Finding the biaxial strain in the (001) plane at which CoGe2 (rutile) reaches a chosen mean nearest-neighbour distance

Calculations with PET-OMat-S in UPET 0.3.1 are used to find out which biaxial strain in the (001) plane brings the mean nearest-neighbour distance of CoGe2 (rutile) to 2.3372 Å, to within 0.0030 Å. No settings other than 0, +1, +2 and +3 % can be used in the calculations.

The first run, at 0 %, gives 2.3028 Å. At this stage the value is too low. Since stretching a crystal usually moves its atoms apart, the search moved to +1 %, and the calculation there gave 2.3209 Å.

From the last two runs, a straight line would reach the target near +1.9 %. Since the nearest available setting is +2 %, the next run uses it and gives 2.3385 Å. Since this lies within the tolerance, no further runs are needed.